## Finding the biaxial strain in the (10-10) plane that gives MoP (WC type) a chosen density

This search looks for the biaxial strain in the (10-10) plane at which the density of MoP (WC type) equals 7.527 g/cm³, to within 0.020 g/cm³. All runs are done with vdW-DF-cx in SIESTA 5.4.2. A run can be set up at -3, -2, -1 and 0 %, but not at any other setting.

At -2 %, the first value is 7.488 g/cm³. So far the result is too low. It is known that stretching a crystal usually lowers its density. This points to -3 % as the next setting, which gives 7.570 g/cm³. Among the available settings, none hits the target. The results for -3 % and -2 % bracket 7.527 g/cm³, and these two settings are neighbours. The better of them is -2 %, with 7.488 g/cm³. By linear interpolation, the target would be reached at roughly -2.5 %.